Calculations with PBEsol in SIESTA determine the pressure at which the volume per atom of Lu2Ge2O5 (P-3m1) comes to 13.0 Å³, within 0.1 Å³. Calculations are available only at 0, 3, 6, 9 and 12 GPa.

The search begins at 0 GPa, giving 14.9 Å³.

With the value too high and given that pressure lowers the volume per atom, the next run uses 3 GPa. It gives 13.5 Å³.

The change went the right way but not far enough. At 6 GPa, further on, the result is 13.0 Å³.

This meets the target within the tolerance, and no further runs are needed.